# Finding the biaxial strain in the (0001) plane that gives Al2AsP (R3m) the right minimum direct gap

To settle which biaxial strain in the (0001) plane yields a minimum direct gap of 1.438 eV for Al2AsP (R3m), within 0.030 eV, a series of WC calculations was run in GPAW. Runs are available at 0, +1.2, +2.4 and +3.6 % and at no other settings.

The first run, at 0 %, gives 2.122 eV.

The search began at the edge of the range, where the result turned out too high. That narrowed the options to settings on one side only, and the following run, with +2.4 %, gives 1.704 eV.

Fitting a straight line to the last two points puts the target near +3.9 %. At +3.6 %, the nearest setting available, the result is 1.444 eV.

The result sits close enough to the target to count as a hit, and the search finishes after three runs.